Among 10 crystals of space group P4mm, which one comes to a formation energy of −0.36 eV/atom, within 0.06 eV/atom? To find out, PBEsol calculations are run in VASP, one crystal at a time. From previous calculations, the mean nearest-neighbour distances of the candidates are:

```
candidate     mean nearest-neighbour distance (Å)
CoNiSiGe                                     2.35
Mn3GaCo3Pb                                   2.50
Al2NiCu                                      2.45
Re2MoSeO12                                   1.79
Ti3Al11W2                                    2.72
ScNbMnCo                                     2.60
Nb2CuAg                                      2.73
Sr2TaGaN4                                    2.08
LaLuCu2Te2O2                                 2.44
Al3CoNiPt                                    2.50
```

To choose among the candidates, we use what earlier results show for crystals of space group P4mm: a larger mean nearest-neighbour distance mostly comes with a higher formation energy.

Candidate 1 is Sr2TaGaN4. The calculation gives −0.96 eV/atom.

Too low, so a larger mean nearest-neighbour distance is wanted next. CoNiSiGe, with 2.35 Å, gives −0.38 eV/atom.

This crystal is the one that was looked for, so the search stops here.